# Crystals that contain nitrogen: selection by mean nearest-neighbour distance

The mean nearest-neighbour distance of 9 crystals that contain nitrogen is calculated one by one with PBEsol (VASP) until one reaches 2.2267 Å within 0.0100 Å.

Known mean atomic mass for all candidates:

\begin{tabular}{lr}
\hline
candidate & mean atomic mass (u) \\
\hline
Au2IN3 (R-3m) & 93.81 \\
MnMoN2 (P-6m2) & 44.73 \\
Sr2AuN (Cmcm) & 96.55 \\
Ta5NbC3N3 (Imm2) & 89.64 \\
NbN (wurtzite) & 53.46 \\
Sc3Ga5N8 (I-4m2) & 37.22 \\
Hf5SnN6 (C2/m) & 91.27 \\
HfRuN2 (P4/mmm) & 76.89 \\
Zr3HfN4 (Pm-3m) & 63.52 \\
\hline
\end{tabular}

Among crystals that contain nitrogen, those with a higher mean atomic mass have mostly had a larger mean nearest-neighbour distance in earlier results, so the search uses mean atomic mass as a guide.

Run 1, NbN: mean nearest-neighbour distance 1.9695 Å.

To bring the result up, HfRuN2 is calculated next, with a higher mean atomic mass of 76.89 u. It gives 2.1902 Å.

This is too low, so the next candidate has a higher mean atomic mass: Hf5SnN6, with 91.27 u. It gives 2.2307 Å.

Result for Hf5SnN6: 2.2307 Å. Within tolerance. Search ends.